The aim of this series is to determine at which strain along [0001] under uniaxial stress the volume per atom of PdTe (NiAs type) reaches 21.54 Å³, within 0.01 Å³. Calculations with r2SCAN in the unnamed code are used to answer this. Runs are possible at -3.6, -2.4, -1.2 and 0 % and at no other settings.

The initial run was made at -3.6 % and produced 21.44 Å³. The value obtained so far is too low. Since stretching a crystal usually gives it more volume, the next run was made at -2.4 %, which gives 21.54 Å³. The tolerance is met, and the search is accordingly closed.